**Searching crystals of space group C2/m for a given Debye temperature**

The Debye temperature is to be 215.70 K, within 30.00 K, for one of 10 crystals of space group C2/m. Candidates are calculated singly with PBE, using the unnamed plane-wave code. We begin with the volume per atom of each candidate, known from earlier calculations.

```
candidate     volume per atom (Å³)
Sc4InN5                       11.8
Sc2Si2O7                      11.8
ZnWO3                         11.7
Na3LiH8Cl4O4                  13.8
Ti6AlN7                        9.4
Sc4GaN5                       11.2
YSc5N6                        12.0
Sc4AlN5                       10.9
AgHgPd2                       17.3
SrCa5                         44.1
```

In earlier results for crystals of space group C2/m, the volume per atom and Debye temperature mostly move in opposite directions, a larger volume per atom going with a lower Debye temperature. This shapes the choice.

1. First, Sc4AlN5: 879.35 K.
2. Too high, so SrCa5 is tried next, with its larger volume per atom of 44.1 Å³. Result: 191.76 K.

We have found the crystal matching 215.70 K, after two runs.